# Screening crystals that contain oxygen for a chosen value of minimum direct gap

We search 10 crystals that contain oxygen for a minimum direct gap of 6.0 eV, within 0.1 eV, calculating one candidate at a time with G0W0@PBE in VASP. The calculations use crystal structures that had already been relaxed with another method, PBE. Each candidate's mean atomic mass is known already. These values are listed below.

| candidate | structure | mean atomic mass (u) |
|---|---|---|
| KBe2BO3F2 | R32 | 17 |
| Si3GeO8 | Immm | 24 |
| YCuO2 | P6_3/mmc | 46 |
| NbAlO4 | P-4m2 | 31 |
| LiTaO3 | Cmcm | 47 |
| SnCO4 | I-4 | 32 |
| YAlO3 | Cc | 33 |
| TiO2 | P6_222 | 27 |
| SiGeSn2O8 | Cmm2 | 39 |
| BaZrO3 | cubic perovskite | 55 |

Within crystals that contain oxygen, those with a higher mean atomic mass have in earlier results mostly shown a smaller minimum direct gap, so the mean atomic mass serves as a guide when choosing among the candidates.

Beginning with YCuO2, we find a minimum direct gap of 3.8 eV. Since the result is below the target, we turn to a crystal with a lower mean atomic mass, namely NbAlO4 (31 u). It gives 3.5 eV. With NbAlO4, the value moved away from the target instead of towards it, which shows that the mean atomic mass is not the only factor. We continue the search. Since the result is below the target, we turn to a crystal with a lower mean atomic mass, namely KBe2BO3F2 (17 u). It gives 9.0 eV. Drawing a straight line through the last two results, we expect the target near a mean atomic mass of 25 u. The closest remaining candidate is Si3GeO8 (24 u), which yields 6.0 eV. We have therefore found the crystal in question and can stop here.